Which of 12 films that contain selenium has an ionisation energy of 4.941 eV, within 0.080 eV? The ionisation energy is calculated for one candidate at a time with HSE06 in VASP 6.6.1. The calculations use structures relaxed earlier with PBE. For each candidate, the band gap from earlier calculations is as follows.

| candidate | crystal structure | film | band gap (eV) |
|---|---|---|---|
| ZnHgTeSe(11-20) | R3m | 8.8 Å | 1.756 |
| Mg5Se2S3(11-20) | R3m | 6.2 Å | 3.831 |
| Sc2GeTe2Se2(100) | Imm2 | 8.5 Å | 1.122 |
| Cd2HgSeS2(11-20) | P3m1 | 6.4 Å | 2.190 |
| Si2SeC2O7(010) | – | 8 Å, Se at the surface | 3.578 |
| Sc2GeTe3Se(100) | Imm2 | 14.5 Å | 1.177 |
| Zn5TeSe2S2(100) | I-4m2 | 8.1 Å | 2.454 |
| SnPb4Te4Se(100) | Imm2 | 9.1 Å | 1.165 |
| PbSe(110) | rock salt | 11.0 Å | 0.539 |
| GeSe2(110) | I-42d | 10.7 Å | 2.339 |
| Cd2TeSe(11-20) | P3m1 | 6.8 Å | 2.432 |
| Pb6SeS5(100) | C2/m | 12.8 Å | 1.692 |

Earlier results for films that contain selenium show that those with a larger band gap mostly have a higher ionisation energy, which guides the choice of candidates. Starting with Zn5TeSe2S2(100), the result is 5.838 eV. The value is too high. Sc2GeTe3Se(100) is calculated next, because its band gap of 1.177 eV is smaller. The result is 5.042 eV. From the last two results, a linear estimate gives a band gap of about 1.015 eV. The closest candidate left is Sc2GeTe2Se2(100) (1.122 eV), which gives 4.888 eV. This meets the target of 4.941 eV within the tolerance, so the crystal is the one looked for.